How the thickness of a film with (11-20) faces is chosen to give BN (wurtzite) a wanted ionisation energy

The task is to find the thickness of a film with (11-20) faces at which BN (wurtzite) has an ionisation energy of 6.68 eV, within 0.03 eV. For this, calculations are made with WC in SIESTA. A different method, PBE, had been used to relax the crystal structures before these calculations were made. The choice of settings is limited, since a run can be set up only at 3.8, 6.4, 8.9 and 11.5 Å.

At 3.8 Å, the first run gives 6.26 eV.

The first run was made at an end of the range, and the value obtained was too low. Only the settings on one side therefore remain, so 6.4 Å is tried next. It gives 6.53 eV.

The target has not yet been reached, although the last step went the right way. A run further on, at 11.5 Å, gives 6.76 eV.

The target lies between the results at 6.4 Å and 11.5 Å, so the next run is made at 8.9 Å, between the two. It gives 6.69 eV.

The required accuracy has been reached, and the search is finished with four runs.